One of 9 rhodium-doped crystals is to be found whose change in volume per atom is 0.48 %, to within 0.08 %. PET-OMAD-S calculations in UPET 0.3.1 treat one candidate at a time.

From earlier calculations, the candidates have the following distances to the site's neighbours:

```
candidate,crystal structure,defect,mean distance to neighbours (Å)
TaC,rock salt,"Rh-doped, cell of 32 atoms",2.19
Ag,fcc,"Rh-doped, cell of 27 atoms",2.84
BaSi2,Pnma,"Rh-doped, cell of 24 atoms",2.49
TiN,rock salt,"Rh-doped, cell of 32 atoms",2.12
CuInS2,I-42d,"Rh-doped, cell of 32 atoms",2.29
TiIrO4,Cmmm,"Rh-doped, cell of 24 atoms",1.98
Ge,diamond,"Rh-doped, cell of 32 atoms",2.35
InCuSe2,I-42d,"Rh-doped, cell of 32 atoms",2.40
Au5Sn,R32,"Rh-doped, cell of 24 atoms",2.86
```

In earlier results for rhodium-doped crystals, distances to the site's neighbours and changes in volume per atom mostly move in opposite directions. A larger distance to the site's neighbours thus suggests a smaller change in volume per atom. The first candidate is Rh-doped CuInS2. Its change in volume per atom comes out as -2.44 %. Since the value is too low, the next candidate has a smaller distance to the site's neighbours: Rh-doped TiN, with 2.12 Å. Result: 0.53 %. Rh-doped TiN gives 0.53 % and meets the target. In all, two runs were needed.